In this example we wanted to know at which strain along [001] under uniaxial stress the density of Ga2Te5 (I4/m) reached 5.62 g/cm³, within 0.01 g/cm³. We answered this with r2SCAN calculations in the unnamed code. We restricted ourselves to -2.4, -1.2, 0, +1.2 and +2.4 %, because no calculations could be carried out at any other setting.

At -1.2 %, the first calculation gave 5.65 g/cm³.

At this point the value was too high. We knew that stretching a crystal usually lowers its density, so we chose +1.2 % as the next setting, on the side that this pointed to. It gave 5.58 g/cm³.

A straight line through the last two runs reached the target at about -0.2 %. The nearest setting available was 0 %, which gave 5.62 g/cm³.

The value lay within the tolerance, and the search was complete after three runs.